Searching among crystals of space group P2_1 for a given formation energy

We search 9 crystals of space group P2_1 for a formation energy of -2.8082 eV/atom, within 0.0900 eV/atom, calculating one candidate at a time with PBEsol in CP2K 2026.2. The following table gives the mean nearest-neighbour distance of every candidate, as found in earlier calculations.

| candidate | mean nearest-neighbour distance (Å) |
|---|---|
| NiRuGe2 | 2.4441 |
| HfNbNO3 | 2.0094 |
| YNbO4 | 2.0237 |
| Al2NiRu | 2.4418 |
| ZrNbNO3 | 2.0188 |
| TiNbNO3 | 1.9579 |
| CoReSi2 | 2.3274 |
| CoPdSi2 | 2.3835 |
| SiGeN2O | 1.7069 |

To decide which candidate to try, we rely on earlier results for crystals of space group P2_1, in which those with a larger mean nearest-neighbour distance mostly also have a higher formation energy. Beginning with ZrNbNO3, we find a formation energy of -2.6713 eV/atom. That is too high, so the next candidate should have a smaller mean nearest-neighbour distance: HfNbNO3, with 2.0094 Å, which gives -2.7731 eV/atom. This crystal satisfies the target of -2.8082 eV/atom, which ends the search.